Films with (0001) faces with a given net spin moment per atom

This entry searches 16 films with (0001) faces for a net spin moment per atom of 1.7 μB within 0.1 μB. Each candidate is calculated in turn with PBE in SIESTA. The geometries were relaxed with PBEsol prior to these calculations. Earlier calculations give the density of states near the Fermi level of each candidate, listed below.

| candidate | crystal structure | film | DOS within 0.2 eV of the Fermi level (states/eV per atom) |
|---|---|---|---|
| CrSn2(0001) | P6_222 | 12.4 Å | 0.701 |
| Co2Ru(0001) | – | 12 Å, Ru at the surface | 1.127 |
| Ta5Co9Ag6(0001) | – | 10 Å, Ag at the surface | 0.651 |
| Mn3Sn(0001) | P6_3/mmc | 4.2 Å | 1.263 |
| Co3W(0001) | P6_3/mmc | 8.1 Å | 0.950 |
| Co(0001) | P6_3/mmc | 9.9 Å | 1.029 |
| Fe2O3(0001) | R-3c | 4.4 Å | 1.118 |
| Co2Ir(0001) | – | 12 Å, Ir at the surface | 0.978 |
| TaCo3(0001) | – | 10 Å, Co at the surface | 0.846 |
| Fe3Sn(0001) | P6_3/mmc | 8.5 Å | 0.793 |
| Ta5Al6Co9(0001) | – | 10 Å, Al at the surface | 0.703 |
| FeCo2(0001) | P-3m1 | 12.1 Å | 1.203 |
| VAlO3(0001) | R-3 | 18.2 Å | 0.625 |
| V2O3(0001) | R-3c | 9.5 Å | 0.493 |
| FePdRu6(0001) | – | 8 Å, Pd at the surface | 1.083 |
| MnFe2(0001) | P-3m1 | 4.8 Å | 0.976 |

Among films with (0001) faces, a higher density of states near the Fermi level has mostly gone with a larger net spin moment per atom in earlier results. The choice of the next candidate relies on this, within films with (0001) faces only.

First candidate: VAlO3(0001), giving 0.4 μB. Below target, so a higher density of states near the Fermi level is needed. Co(0001), at 1.029 states/eV per atom, gives 1.7 μB. This crystal is the one that was looked for. No further candidates are checked.